Finding the thickness of a film with (100) faces that gives Mg5Te3Se2 (C2/m) a chosen ionisation energy

This section finds the thickness of a film with (100) faces at which Mg5Te3Se2 (C2/m) has an ionisation energy of 6.27 eV, within 0.01 eV. The runs use PBE0@PBE in GPAW 26.7.0. The geometry of each crystal was relaxed beforehand, using r2SCAN. Values can be obtained at 4.6, 9.2, 13.7 and 18.3 Å, but not in between.

The first run, at 9.2 Å, gives 6.07 eV.

This is too low. One run does not show which way to go. So a second run is made at 4.6 Å. It gives 6.27 eV.

This meets the target of 6.27 eV within the tolerance. The search is complete.